Reaching a target density in CuAsS (Pnma) by varying the biaxial strain in the (001) plane

The question: at which biaxial strain in the (001) plane does the density of CuAsS (Pnma) reach 4.926 g/cm³, within 0.008 g/cm³? Calculations with r2SCAN in VASP answer it. Runs are available only at -1, 0, +1 and +2 %.

We begin at 0 %. The result is 4.901 g/cm³. At this point the value is too low. A known fact helps here: stretching a crystal usually lowers its density. It points the search toward -1 %. The value for -1 % is 4.941 g/cm³. No available setting meets the target of 4.926 g/cm³. The neighbours -1 % and 0 % bracket it. Both results miss by more than the tolerance. The nearer one is -1 %, at 4.941 g/cm³. Between the two, a straight line crosses the target near -0.6 %.